Our task is to find, among 10 crystals of space group C2/m that contain oxygen, a crystal whose band gap is 2.9 eV, within 0.1 eV. We use PBE in GPAW 26.7.0 and calculate one candidate after another. Keep in mind that the structures were first relaxed with LDA, and only then were the values calculated with another method.

The table below lists the mean atomic mass of each candidate, which we already know.

| candidate | mean atomic mass (u) |
|---|---|
| SiGe2SnO8 | 35.00 |
| HfSiGe2O8 | 39.99 |
| AgBiO2 | 87.21 |
| WSiGe2O8 | 40.43 |
| Li2TaNbO6 | 38.37 |
| ZnSnO3 | 46.42 |
| ZrSiGe2O8 | 32.71 |
| AlInO3 | 37.96 |
| Ga2O3 | 37.49 |
| TiO2 | 26.62 |

Here is a helpful pattern from earlier results: among crystals of space group C2/m that contain oxygen, the band gap mostly falls as the mean atomic mass rises. So we let the mean atomic mass guide our choice. We start with ZrSiGe2O8. Its band gap comes out as 2.3 eV. Since the result is too low, the next candidate should have a lower mean atomic mass. We take TiO2 (26.62 u) and get 2.9 eV. This crystal meets the target of 2.9 eV, so no more candidates need to be checked. In total the search took two runs.